Screening crystals that contain aluminium for a target minimum direct gap

The question is which of 14 crystals that contain aluminium reaches a minimum direct gap of 1.2 eV, within 0.1 eV. We answer it by calculating one candidate after the other with HSE06@PBE in GPAW. We did not relax the structures with the same method: that step had already been done with r2SCAN. Before any calculation, we already know the mean atomic mass of each candidate, as listed below.

```
candidate       structure  mean atomic mass (u)
AlGa3In2P6           P3m1                    54
AlInB2N4               Pm                    27
Al3InSe6               Cm                    67
Al3SbAs2            I-4m2                    59
AlGaInP3               Cm                    51
AlGa4InP6            P3m1                    51
AlInAs2             I-42d                    73
BaSr3Nb2Al2O12       I4mm                    42
AlInO3                R3m                    38
NaAlSi2O6            C2/c                    20
LaAl2BiO6           I-42m                    50
AlIn2Sb3            I-4m2                   104
Al6SbAs3P2             Cm                    48
Al2GaAsP2            P3m1                    43
```

Earlier results for crystals that contain aluminium show that those with a higher mean atomic mass mostly have a smaller minimum direct gap. We use this to guide the choice. Our first candidate, NaAlSi2O6, has a minimum direct gap of 7.4 eV. The result is above the target. We therefore try AlIn2Sb3, with a higher mean atomic mass of 104 u, and obtain 0.8 eV. This is too low, so we turn to a crystal with a lower mean atomic mass: AlInAs2 (I-42d), whose mean atomic mass is 73 u. It gives 1.5 eV. The search stops here without finding the crystal. The rule we followed, together with what we have computed, points to a mean atomic mass between 73 u and 104 u, but no candidate left to try has a value there. Of the crystals examined, AlInAs2 (I-42d) came nearest, with 1.5 eV.